This search covers 8 films with (010) faces. The aim is a maximum atomic spin moment of 0.8 μB, with a tolerance of 0.1 μB, and the maximum atomic spin moment is computed with PBEsol in CP2K 2026.2 for one candidate at a time. Below are the values of density of states near the Fermi level for all candidates, as obtained in earlier calculations.

| candidate | crystal structure | film | DOS within 0.2 eV of the Fermi level (states/eV per atom) |
|---|---|---|---|
| Al3CoNiPt(010) | Amm2 | 6.2 Å | 0.53 |
| NiCuRu(010) | Imm2 | 3.6 Å | 1.33 |
| Hf2VCN2(010) | Imm2 | 6.6 Å | 0.29 |
| CrPbO4(010) | Cmmm | 6.7 Å | 0.42 |
| Ti3CrCN3(010) | Cm | 4.5 Å | 0.53 |
| La2Ni2SiC3(010) | – | 9 Å, Si at the surface | 0.64 |
| VW2Si6(010) | Immm | 3.9 Å | 1.11 |
| Ti2CrN3(010) | Immm | 8.3 Å | 0.34 |

Earlier results for films with (010) faces show that those with a higher density of states near the Fermi level mostly have a smaller maximum atomic spin moment. We use this to guide the choice of candidates. Our first calculation was for CrPbO4(010). Its maximum atomic spin moment is 2.2 μB. Since the value is too high, we picked VW2Si6(010), which has a higher density of states near the Fermi level of 1.11 states/eV per atom. The result is 1.1 μB. From a linear estimate through the last two points, the target corresponds to a density of states near the Fermi level near 1.30 states/eV per atom. The closest candidate left is NiCuRu(010), at 1.33 states/eV per atom, which yields 0.8 μB. This crystal is the one we were looking for, so the search stops here.